This search looks for the biaxial strain in the (100) plane that brings the band gap of Si3Ge3N8 (Pm) to 3.53 eV, to within 0.02 eV, using BLYP calculations in SIESTA 5.4.2. Before these calculations, all structures had been relaxed with PBEsol. Only the settings -0.75, 0, +0.75 and +1.5 % are supported for runs.

The search starts at 0 %, where the result is 3.43 eV. With one result too low and no direction known, the next run goes to −0.75 %. It gives 3.52 eV. That lies within the tolerance, which ends the search.